Which of 13 crystals of space group P2/m has a band gap of 4.584 eV, within 0.100 eV? The band gap is calculated for one candidate at a time, with G0W0@PBE in VASP 6.6.1. Before the calculations, all structures were relaxed with r2SCAN. Each candidate's mean atomic mass is known beforehand, as listed below.

```
candidate  mean atomic mass (u)
SiGe3O8                   31.16
Zr3SiO8                   35.81
Ge3SnO8                   38.72
ScAl2InN4                 33.72
SiSn3O8                   42.68
Y2ScInN4                  49.20
HfSi3O8                   32.56
TiGe3O8                   32.81
Nb2O5                     37.97
YSc2InN4                  43.71
Si3GeO8                   23.74
ZrTi3O8                   30.23
TiSi3O8                   21.68
```

Earlier results for crystals of space group P2/m suggest a rule. A higher mean atomic mass mostly comes with a smaller band gap. Candidates were chosen with this in mind. The first candidate is Y2ScInN4. Its band gap is 1.488 eV. The result is too low. The next crystal, SiGe3O8, has a lower mean atomic mass of 31.16 u. It yields 4.629 eV. This crystal is therefore the one sought.